## Matching a wanted band gap within a set of crystals of space group C2

The target is a band gap of 4.41 eV, within 0.20 eV. There are 13 crystals of space group C2 to choose from. Each is calculated in turn with PBEsol in VASP 6.6.1. Relaxation of the structures was done earlier, with PBE.

The mean atomic mass is known for all candidates. It is listed below.

```
candidate    mean atomic mass (u)
GaInTeSe                     97.8
Ga3In2P5                     59.4
SiGe3O8                      31.2
Zr3Ge3N8                     43.1
B3BiO6                       33.7
Nb4AsP3                      67.4
Si3Ge2O10                    26.0
YSc2Al2GaN6                  32.2
CoNiCuRh                     71.0
TiNbSi2Ge2                   57.0
CsTlBi2O4                   102.4
SiGe3Sn6Pb2                 114.4
Li4IrRuO6                    34.8
```

Earlier results for crystals of space group C2 show a trend. Those with a higher mean atomic mass mostly have a smaller band gap. We use this to guide the choice.

First, Ga3In2P5 is calculated. The result is 0.95 eV.

Since the value is too low, we move to a lower mean atomic mass. The candidate is Si3Ge2O10 (26.0 u), which gives 4.39 eV.

This is the crystal we were looking for. No more candidates are needed.